Adjusting strain along [111] under uniaxial stress to obtain a given mean nearest-neighbour distance for VFeCoGe (F-43m)

This section determines the strain along [111] under uniaxial stress at which VFeCoGe (F-43m) attains a mean nearest-neighbour distance of 2.467 Å, within 0.003 Å, using PET-OMat-S calculations carried out in UPET. Calculations are available at -2.25, -1.5, -0.75 and 0 % and at no other settings.

The first run, at 0 %, gives 2.490 Å.
So far the result is too high. It is known that stretching a crystal usually moves its atoms apart, and this points the search toward −1.5 %. The value there is 2.447 Å.
A linear estimate from the last two results puts the target near −0.80 %. The closest setting that can be used is −0.75 %, where the result is 2.468 Å.
With this result inside the tolerance, the search stops here, having taken three runs.